## Screening crystals that contain tungsten for a target mean nearest-neighbour distance

My aim is a crystal among 12 crystals that contain tungsten with a mean nearest-neighbour distance of 1.9234 Å, give or take 0.0300 Å. I run SevenNet-0 calculations in SevenNet 0.13.0 for one candidate after another. The mean atomic mass of each candidate is already known and is listed below.

| candidate | mean atomic mass (u) |
|---|---|
| Hf2Nb2WN5 (Immm) | 79.67 |
| ZrTaW2 (P2/m) | 159.96 |
| VWC2 (P-6m2) | 64.70 |
| Ti3WSi8 (Amm2) | 46.01 |
| ZrWSi2 (Pmc2_1) | 82.81 |
| TaNb3W4Mo4 (Cm) | 131.57 |
| WMo (Cmme) | 139.90 |
| VW (Cmmm) | 117.39 |
| LiNbWO6 (R3) | 42.19 |
| Li2TiWO6 (P4/mmm) | 34.16 |
| Al2WMoN4 (P3m1) | 48.72 |
| TaW2Si6 (Fmmm) | 79.68 |

Among crystals that contain tungsten, earlier results show that a higher mean atomic mass mostly goes with a larger mean nearest-neighbour distance. I let this guide which candidate to try. Starting with ZrTaW2, I get 2.7701 Å for the mean nearest-neighbour distance. Above target, so the next candidate is Al2WMoN4, with a lower mean atomic mass of 48.72 u. It gives 1.9248 Å. This crystal meets the target of 1.9234 Å, and I stopped the search here.